## Matching a target density within crystals that contain sulfur

The task is to find, among 8 crystals that contain sulfur, one with a density of 4.55 g/cm³ to within 0.20 g/cm³. I run PBEsol in the unnamed plane-wave code for one candidate after another.

For every candidate, the mean atomic mass is known in advance and given below.

```
candidate,structure,mean atomic mass (u)
Sb2S3,Pnma,67.9
PtS,P4_2/m,113.6
WS3,ReO3 type,70.0
YFeS2,I222,52.2
PbS,P4mm,119.6
Ga2S3,Cc,47.1
SnS2,Fd-3m,60.9
LaAgSO,P4/nmm,73.7
```

Among crystals that contain sulfur, a higher mean atomic mass has mostly gone with a higher density in earlier results, and this guides my choice.

For PtS, the first candidate, the density comes out as 11.22 g/cm³.

Above the target. A crystal with a lower mean atomic mass comes next, Ga2S3 with 47.1 u, giving 3.67 g/cm³.

Linear estimate from the last two runs: a mean atomic mass of about 54.9 u. Of those left, YFeS2 (52.2 u) is nearest and gives 4.00 g/cm³.

The straight line through the last two results crosses the target at a mean atomic mass near 60.7 u. The nearest candidate still open is SnS2, with 60.9 u, and its result is 4.37 g/cm³.

This is the crystal I was looking for, so the search ends here.